We calculate the density of Fe4Si3Ge (R3) with PBEsol in GPAW at several values of the biaxial strain in the (0001) plane until it equals 7.289 g/cm³ within 0.020 g/cm³. Only the settings -2, -1, 0, +1 and +2 % are available for runs.

First, at 0 %, the result is 7.085 g/cm³.
The current value is too low. As stretching a crystal usually lowers its density, −2 % is the setting to try next. It gives 7.279 g/cm³.
This is within the tolerance of the target, so the search ends.